The question here is at which share of V replaced by W the volume per atom of VIr (Cmmm) reaches 14.355 Å³, within 0.070 Å³, and we answer it with r2SCAN calculations in the unnamed code. Runs are only possible at the following settings: 0, 25, 50, 75 and 100 %.

At 75 %, the first calculation yields 14.748 Å³.

Since the value is too high and one point alone gives no direction, we try 50 % next, which yields 14.364 Å³.

This lies within the tolerance of the target, so the search ends here, after two runs.